Finding the share of Mg replaced by Ag at which Mg (hcp) reaches the wanted distance to the site's neighbours

I search for the share of Mg replaced by Ag that gives Mg (hcp) a distance to the site's neighbours of 3.1778 Å, within 0.0040 Å. The runs use PET-OMat-S in UPET. The available runs cover 0, 2.78, 4.17 and 6.25 %, with nothing in between.

At 2.78 %, the first run comes out at 3.1105 Å. That is too low, and one run does not tell me which way to go, so I make a second run at 4.17 %. It gives 3.1091 Å. Wrong direction, so 0 %, on the other side, is next. It gives 3.1770 Å. This meets the target 3.1778 Å within the tolerance, so no further runs are needed.

For reference, this table collects every run from the text above, in the order in which I ran them.

```
share replaced (%),mean distance to neighbours (Å)
2.78,3.1105
4.17,3.1091
0,3.1770
```